Among 14 films that contain cadmium, the search looks for one with a surface energy of 0.392 J/m², within 0.030 J/m². Each candidate is calculated separately with PET-MAD-S 1.6+D3(BJ) in UPET. Earlier calculations give the mean nearest-neighbour distance of each candidate, listed below.

| candidate | crystal structure | film | mean nearest-neighbour distance (Å) |
|---|---|---|---|
| ZnBe3Cd2Te3Se3(10-10) | P31m | 12.2 Å | 2.34 |
| HgCdTe2(11-20) | R3m | 4.7 Å | 2.76 |
| ScInCdO4(11-20) | R3m | 8.5 Å | 2.08 |
| Zn2Cd3Se2S3(11-20) | R3m | 4.0 Å | 2.37 |
| Cd3Hg2SeS4(100) | I-4m2 | 8.3 Å | 2.49 |
| ZnCd2Te3(100) | I-4m2 | 9.1 Å | 2.69 |
| CdHg4Te5(11-20) | R3m | 4.6 Å | 2.76 |
| CdZnS2(11-20) | P3m1 | 5.9 Å | 2.33 |
| CdSnAs2(110) | I-42d | 8.7 Å | 2.59 |
| MgCd2O3(11-20) | P3m1 | 7.0 Å | 2.02 |
| Mg2CdO3(100) | C2/m | 13.2 Å | 2.11 |
| Zn2CdS3(100) | I-4m2 | 3.9 Å | 2.28 |
| Na4ZnCdS4(001) | I222 | 10.9 Å | 2.55 |
| Cd2HgTe2S(010) | Imm2 | 8.9 Å | 2.65 |

The choice of candidate follows a trend from earlier results for films that contain cadmium: where the mean nearest-neighbour distance is larger, the surface energy is mostly lower.

First calculated is Cd3Hg2SeS4(100). Its surface energy comes out as 0.459 J/m². The result is too high, so the next candidate has a larger mean nearest-neighbour distance: Na4ZnCdS4(001), with 2.55 Å. It gives 0.464 J/m². The rule of thumb fails for Na4ZnCdS4(001), whose result is further from the target. Other factors besides mean nearest-neighbour distance play a part, and the search continues. Since the value is above the target, a crystal with a larger mean nearest-neighbour distance is chosen next. This is CdSnAs2(110), at 2.59 Å, and it gives 0.694 J/m². Against expectation, CdSnAs2(110) moves the result away from the target. Since mean nearest-neighbour distance does not account for everything, the search proceeds. With the value too high, HgCdTe2(11-20) follows, with a larger mean nearest-neighbour distance of 2.76 Å. It yields 0.297 J/m². The linear estimate from the last two results is a mean nearest-neighbour distance of about 2.72 Å. The closest remaining candidate is ZnCd2Te3(100), with 2.69 Å. It gives 0.406 J/m². The result is close enough to the target, and the search stops at this crystal.